### Adjusting the volume per atom of Co3NiSi8 (Cmmm) by strain along [100] under uniaxial stress

The question for Co3NiSi8 (Cmmm) is at which strain along [100] under uniaxial stress its volume per atom reaches 13.013 Å³, within 0.008 Å³. We answer it with PBE calculations in CP2K 2026.2. Runs exist for -1, 0, +1 and +2 % and for no other settings, so the question has to be answered on this grid.

Our first run is at 0 %. It gives 12.908 Å³. As stretching a crystal usually gives it more volume, and the present value is too low, the search moves towards +1 %. With this setting we obtain 12.958 Å³.

From a straight line through the two latest points, the target should lie near +2.1 %. The closest setting available, +2 %, yields 13.014 Å³. Since this lies within the tolerance, no further runs are needed. In total the search took three runs.